## Setting the density of CuBiS2 (Pnma) by share of Bi replaced by Sb

Calculations with r2SCAN in the unnamed plane-wave code determine at which share of Bi replaced by Sb the density of CuBiS2 (Pnma) reaches 5.3 g/cm³, to within 0.1 g/cm³. Only the settings 0, 25, 50, 75 and 100 % can be computed.

At 50 %, the first run yields 5.7 g/cm³.

The value lies above the target. With one point the direction is unknown, so a second run follows at 25 %, giving 6.0 g/cm³.

Drawing a straight line through the last two points puts the target near 83 %. At 75 %, the nearest available setting, the value is 5.3 g/cm³.

This meets the target: at 75 %, the value is 5.3 g/cm³, after three runs.